# Searching among crystals of space group C2 for a target band gap

The search covers 10 crystals of space group C2, of which one with a band gap of 5.28 eV, to within 0.10 eV, is required. Each candidate is calculated individually with r2SCAN in VASP 6.6.1.

The table below lists the formation energy of each candidate, taken from earlier calculations.

```
candidate     formation energy (eV/atom)
Si8Ge7C                           0.0752
CsRbPdBr3Cl3                     −1.3573
LaYSi2O7                         −3.5224
TaWSi2Ge2                        −0.0747
Si4Se7S                          −0.5338
Zn2Ge2As3P                       −0.2437
Al3GaRu2                         −0.7010
Hg6TeS5                          −0.1820
Pd7PtMo4                         −0.1337
GeSnO4                           −1.5872
```

In earlier results for crystals of space group C2, the formation energy and the band gap mostly move in opposite directions, those with a higher formation energy having a smaller band gap. This serves as a guide to the choice.

The first calculation, for GeSnO4, gives a band gap of 3.17 eV.

The result lies below the target. A candidate with a lower formation energy is therefore selected, namely LaYSi2O7, at −3.5224 eV/atom, and its calculation yields 5.33 eV.

With this value, the crystal meets the target of 5.28 eV and the search is complete after two runs.